Which biaxial strain in the (100) plane gives CdSn2PbS4 (C2/m) a minimum direct gap of 0.442 eV? A deviation of up to 0.010 eV is accepted. The minimum direct gap is calculated with PBEsol in VASP 6.6.1. The available settings are -2.25, -1.5, -0.75 and 0 %. No others can be computed.

The first run, at 0 %, gives 0.646 eV. The value from the first run is too high. That run used an extreme setting, so every remaining setting lies on one side. We try −0.75 % next and get 0.592 eV. A straight line through the last two runs reaches the target near −2.83 %. The nearest available setting is −2.25 %, which gives 0.436 eV. The target is 0.442 eV, and this result lies within the tolerance. We stop here.